The goal is a volume per atom of 11.28 Å³ for Co8Si3Ge5 (R3), give or take 0.02 Å³. The question is what pressure gets there. We use LAK calculations in VASP to find out. Runs were possible at a fixed set of settings only. These were 0, 3, 6 and 9 GPa.

At 0 GPa, the calculation gives 11.77 Å³. It is known that pressure lowers the volume per atom. With the value too high, the search turns to 3 GPa. The result there is 11.60 Å³.

Draw a straight line through the last two points. It reaches the target near 8.6 GPa. At 9 GPa, the nearest option, the result is 11.29 Å³. The value is within the tolerance. No further runs are needed.